### Finding a target band gap among crystals that contain nitrogen

We look for a crystal with a band gap of 1.709 eV, allowing 0.070 eV, among 10 crystals that contain nitrogen. One candidate at a time is calculated with PBEsol in VASP 6.6.1.

The following table collects the mean nearest-neighbour distance of the candidates from earlier calculations.

```
candidate         mean nearest-neighbour distance (Å)
Zn3WN4 (Pmc2_1)                                  1.88
YAlGa2N4 (R-3m)                                  2.15
HfW2CN2 (P-3m1)                                  2.19
Sn2CN4 (Aea2)                                    1.68
LaHfN2 (R-3m)                                    2.33
Zr3HfTiN5 (Cm)                                   2.21
GeSn2N4 (I-42d)                                  1.92
ZrHfMo4N6 (C2/m)                                 2.13
GaInP2N4O2 (P1)                                  1.68
HfNbMo2N4 (P3m1)                                 2.16
```

To choose among the candidates, we use what earlier results for crystals that contain nitrogen show: a larger mean nearest-neighbour distance mostly comes with a smaller band gap.

The first calculation, for HfW2CN2, gives a band gap of 0.000 eV. That is too low, so the next candidate has a smaller mean nearest-neighbour distance: Zn3WN4, with 1.88 Å. It gives 0.722 eV. The value is too low. A smaller mean nearest-neighbour distance should help, so Sn2CN4 (1.68 Å) is next. Its result is 1.735 eV. This crystal meets the target of 1.709 eV, and the search stops after three runs.